# Target Debye temperature in crystals that contain aluminium

Task: find which of 9 crystals that contain aluminium has a Debye temperature of 404.4 K, within 10.0 K. Debye temperature calculated one candidate at a time with r2SCAN+D3(BJ) in GPAW.

Earlier calculations give the following mean nearest-neighbour distance for the candidates.

| candidate | mean nearest-neighbour distance (Å) |
|---|---|
| AlIn3As4 (Pmm2) | 2.5379 |
| AlGaSbAs (Pmm2) | 2.5168 |
| AlGa2P3 (I-4m2) | 2.3609 |
| AlBAs2 (R3m) | 2.1774 |
| AlP (wurtzite) | 2.3618 |
| AlGaSbP (Pmm2) | 2.4583 |
| AlBP2 (R3m) | 2.0788 |
| AlIn3Sb4 (Pmm2) | 2.7384 |
| AlGa2Sb3 (I-4m2) | 2.6434 |

Previous results for crystals that contain aluminium: larger mean nearest-neighbour distance, mostly lower Debye temperature. Used to order the candidates.

Began with AlP, which gives 557.5 K.

Too high, so the search moves to a larger mean nearest-neighbour distance. AlIn3As4, with 2.5379 Å, gives 278.2 K.

Linear estimate puts the mean nearest-neighbour distance at about 2.4583 Å, so AlGaSbP (2.4583 Å) is next. It gives 358.4 K.

Result of the search: none. The target was 404.4 K, and the results together with the guiding rule narrowed the mean nearest-neighbour distance of the wanted crystal to the range 2.3618 Å to 2.4583 Å. The untried candidates all lie outside it. Of the three runs made, the one for AlGaSbP came nearest, with 358.4 K.